Which of 10 crystals of space group R3m has a mean nearest-neighbour distance of 2.15 Å, within 0.04 Å? The mean nearest-neighbour distance is calculated with PBE in VASP, one candidate at a time. The following table gives the known mean atomic mass of every candidate.

| candidate | mean atomic mass (u) |
|---|---|
| Mg2TeS | 52.07 |
| Mg4CdSe5 | 60.45 |
| Zn4SnTeSe4 | 82.37 |
| MgZn3HgTe5 | 105.90 |
| InBPN | 42.65 |
| YbTlSeS | 122.12 |
| TiTaNb2N4 | 58.83 |
| Pb4TeSe2S | 143.30 |
| Al4SnC2 | 35.81 |
| AlInB2N4 | 27.43 |

To choose among the candidates, we use what earlier results for crystals of space group R3m show: a higher mean atomic mass mostly comes with a larger mean nearest-neighbour distance. We begin with Pb4TeSe2S. Its mean nearest-neighbour distance comes out as 3.10 Å. Since the result lies above the target, we turn to a crystal with a lower mean atomic mass. This is Mg4CdSe5, at 60.45 u, and it gives 2.60 Å. Because this is too high, we try AlInB2N4, which has a lower mean atomic mass (27.43 u), and obtain 1.69 Å. Joining the last two results by a straight line, the target falls at a mean atomic mass of roughly 44.12 u. Among those left, InBPN with 42.65 u is nearest, and its result is 1.82 Å. Since the result lies below the target, we turn to a crystal with a higher mean atomic mass. This is TiTaNb2N4, at 58.83 u, and it gives 2.18 Å. This crystal meets the target of 2.15 Å, and the search stops after five runs.